Goal: among 11 crystals that contain bromine, find one with a band gap of 2.19 eV within 0.07 eV. Each candidate is calculated in turn with PBEsol using PySCF. Structures used here were relaxed beforehand with r2SCAN. For guidance, the known mean atomic mass of each candidate appears in the following table.

| candidate | mean atomic mass (u) |
|---|---|
| CsPbIBr2 (P4/mmm) | 125 |
| CsGeI2Br (P4/mmm) | 108 |
| CsAg2BrCl2 (Cmcm) | 83 |
| Cs2SnBr6 (Fm-3m) | 96 |
| CsHgIBr2 (P4/mmm) | 124 |
| Cs3P2Br7Cl2 (Cm) | 78 |
| CsSnI2Br (P4/mmm) | 117 |
| Cs2SnPbBr6 (I4/mmm) | 107 |
| Cs2PtBr6 (Fm-3m) | 104 |
| Cs2Ag4BrCl5 (Amm2) | 80 |
| CsAg2Br2Cl (Ama2) | 91 |

The choice is guided by earlier results for crystals that contain bromine: where the mean atomic mass is higher, the band gap is mostly smaller.

The first candidate is CsGeI2Br, and its band gap comes out as 0.40 eV. With the value too low, Cs2Ag4BrCl5 is tried next for its lower mean atomic mass of 80 u. Result: 2.15 eV. The search ends here, after two runs: this crystal meets the target, 2.19 eV.